The aim is to find, among 14 crystals that contain tantalum, one with an elastic constant C33 of 355.79 GPa, within 10.00 GPa. Candidates are calculated one by one with SevenNet-0 in SevenNet.

Earlier calculations provide these volumes per atom for the candidates:

```
candidate             volume per atom (Å³)
ScTaMnCo (P4mm)                       14.4
Li2TaNbSe6 (R3)                       22.7
TaCdSe2 (P-6m2)                       23.9
TaAl2Ru (I-4m2)                       15.4
Ta3NbCr2C6 (P3)                       11.3
Ba2TaSnO6 (P4/mmm)                    14.9
TaCu2Rh (P4/mmm)                      14.0
Ta2Cu3Ag (P3m1)                       15.5
TaAg4 (I4/m)                          17.9
LaTaSi2O8 (I-4m2)                     12.1
SrCaTa2O6 (P4/mmm)                    13.3
TaNbN2 (P-62m)                        11.0
Ti2Ta2NbRu5 (P4/mmm)                  15.5
Ta2Ru9W (P4/mmm)                      14.9
```

Within crystals that contain tantalum, earlier results indicate that the elastic constant C33 is mostly lower where the volume per atom is larger. This guides which candidate comes next. For ScTaMnCo, the first candidate, the elastic constant C33 comes out as 223.06 GPa. This is too low, so the next candidate has a smaller volume per atom: Ta3NbCr2C6, at 11.3 Å³. It gives 380.60 GPa. The last two results, joined by a straight line, place the target at a volume per atom of about 11.8 Å³. LaTaSi2O8, at 12.1 Å³, is nearest and gives 388.49 GPa. The value of LaTaSi2O8 went the wrong way, so the volume per atom does not settle the result on its own. The search continues. A larger volume per atom should lower the result, so SrCaTa2O6 (13.3 Å³) follows and gives 350.15 GPa. This crystal is the one sought, and the search ends.